### Which pressure gives PbTiO3 (cubic perovskite) the wanted volume per atom

The goal is the pressure at which PbTiO3 (cubic perovskite) has a volume per atom of 11.80 Å³, to within 0.06 Å³. Runs use PBEsol in the unnamed code. The calculations can be run at -2, -1, 0, 0.9, 2.1, 4.5, 9, 15, 22.5 and 30 GPa and at no other settings.

At 0 GPa, the calculation gives 12.04 Å³.

Pressure lowers the volume per atom. With the value so far too high, the search continues at 4.5 GPa, which yields 11.77 Å³.

With this result inside the tolerance, the search is complete.

By interpolation, the setting for exactly 11.80 Å³ is about 4.000 GPa.